### Maximum zone-centre phonon frequency without LO shift of crystals that contain aluminium: search for a target value

The task is to find which of 11 crystals that contain aluminium has a maximum zone-centre phonon frequency without LO shift of 615 cm⁻¹, within 10 cm⁻¹. The maximum zone-centre phonon frequency without LO shift is calculated for one candidate at a time with LDA in CP2K.

Values of bulk modulus for each candidate, from earlier calculations, are listed below.

| candidate | bulk modulus (GPa) |
|---|---|
| Al3Sb2As (P3m1) | 60.9 |
| AlInBiAs (R3m) | 52.5 |
| AlN (wurtzite) | 203.4 |
| AlIn2Sb2P (I-4m2) | 56.4 |
| Al2GaNi2 (P3m1) | 157.3 |
| Al2InSb3 (I-4m2) | 53.1 |
| LaAlGa (P-6m2) | 73.4 |
| Al2InSb3 (P3m1) | 52.9 |
| InAlN2 (R-3m) | 222.7 |
| Al3AsP2 (P3m1) | 83.6 |
| AlGa2As2N (P3m1) | 92.5 |

Earlier results show that maximum zone-centre phonon frequencies without LO shift of crystals that contain aluminium mostly rise with their bulk moduli. The choice of candidates follows this. For Al2InSb3 (I-4m2), the first candidate, the calculated maximum zone-centre phonon frequency without LO shift is 332 cm⁻¹. Below target. Next is Al2GaNi2, with a higher bulk modulus (157.3 GPa). Result: 373 cm⁻¹. Since the value is below the target, InAlN2 is chosen next for its higher bulk modulus of 222.7 GPa. It yields 618 cm⁻¹. With this result the target of 615 cm⁻¹ is met. This is the crystal sought.